# Screening crystals of space group P3m1 by minimum direct gap

The task is to find which of 13 crystals of space group P3m1 has a minimum direct gap of 0.7 eV, within 0.1 eV. The minimum direct gap is calculated for one candidate at a time, with r2SCAN+rVV10 in VASP 6.6.1. The geometries were not relaxed in these runs. They had been relaxed with PBEsol before. The table below gives the known mean atomic mass of each candidate.

```
candidate	mean atomic mass (u)
Ba3SrTaNbS9	71
InAlSb2	96
AlGa2AsP2	51
Al4GaInN6	31
AlGa5As6	69
AlGa2P3	43
LuYAl2O6	41
Al5GaN6	24
Ba3SrTaNbSe9	99
YScAlN3	34
Cd2TeSe	108
Al3SbAsP	51
Ba3SrTaNbO9	61
```

Earlier results cover crystals of space group P3m1. In them, a smaller minimum direct gap usually accompanies a higher mean atomic mass. That trend guides which candidate comes next.

1. The search starts with Al4GaInN6. The result is 1.8 eV.
2. That is too high. The next candidate has a higher mean atomic mass. It is AlGa2AsP2, with a mean atomic mass of 51 u. It gives 1.9 eV.
3. For AlGa2AsP2, the value went the wrong way. The rule of thumb failed here. The mean atomic mass alone does not decide. The search continues. We need to come down, so we try a higher mean atomic mass: Ba3SrTaNbS9 at 71 u, which gives 0.8 eV.

It matches the target of 0.7 eV. The search stops after three runs.